## Hunting through crystals of space group R-3m for a target shear modulus

Among 10 crystals of space group R-3m, I looked for a shear modulus of 53.75 GPa to within 5.00 GPa, calculating one candidate at a time with PET-OMAD-S in UPET.

Earlier calculations already give the mean nearest-neighbour distance of each candidate, and I have collected them in the table below.

| candidate | mean nearest-neighbour distance (Å) |
|---|---|
| LiGaTe2 | 2.8475 |
| Nb2MoB6 | 1.9777 |
| Rh2W2C | 2.3350 |
| LuY2B6 | 2.1199 |
| Sb | 2.9266 |
| NaPt4Sb2 | 2.6954 |
| LuTlS2 | 2.7955 |
| Al4AuPd | 2.5413 |
| GaP | 2.2852 |
| YSc2In2N5 | 2.2919 |

Earlier results offer a useful hint for crystals of space group R-3m. Those with a larger mean nearest-neighbour distance mostly have a lower shear modulus, so I chose with that in mind.

The first candidate is NaPt4Sb2, and its shear modulus comes out as 16.00 GPa. Since the value is too low, I chose Al4AuPd, with a mean nearest-neighbour distance of 2.5413 Å, which is smaller. The result is 37.66 GPa. Drawing a straight line through the last two results, I expect the target near a mean nearest-neighbour distance of 2.4268 Å. The closest candidate left is Rh2W2C, at 2.3350 Å, which gives 125.41 GPa. So the trail goes cold. The rule behind my search, read together with the values already in hand, points to a mean nearest-neighbour distance somewhere from 2.3350 Å to 2.5413 Å. None of the untried crystals has one there. Of everything I computed, Al4AuPd came nearest, with 37.66 GPa.